### Choosing the strain along [001] under uniaxial stress that gives InP (zinc blende) a wanted volume per atom

The question is at which strain along [001] under uniaxial stress the volume per atom of InP (zinc blende) reaches 25.24 Å³, within 0.01 Å³. Calculations with PBEsol in VASP answer it. Calculations are available only at -2.25, -1.5, -0.75 and 0 %.

A first calculation at 0 % yields 25.40 Å³. The current value is too high. From physics, stretching a crystal usually gives it more volume. The search therefore moves to -0.75 %. This run gives 25.34 Å³. A straight line through the last two runs reaches the target at about -2.00 %. The nearest available setting is -2.25 %. It gives 25.24 Å³. This is within the tolerance of the target. The search stops here.